The task is to find the pressure at which TiSi2 (Fddd) has a volume per atom of 13.197 Å³, to within 0.060 Å³. I use PBE in SIESTA for the runs. The available settings are 0, 4, 8, 12 and 16 GPa. I cannot run the calculation at any other value.

At 0 GPa, the first calculation yields 14.241 Å³. The value so far is too high. Since pressure lowers the volume per atom, I moved to 4 GPa, which gave 13.855 Å³. Drawing a straight line through the last two points, I expect the target at about 10.8 GPa. The run at 12 GPa, the nearest setting, gives 13.232 Å³. With that, the target is met and no further runs are needed.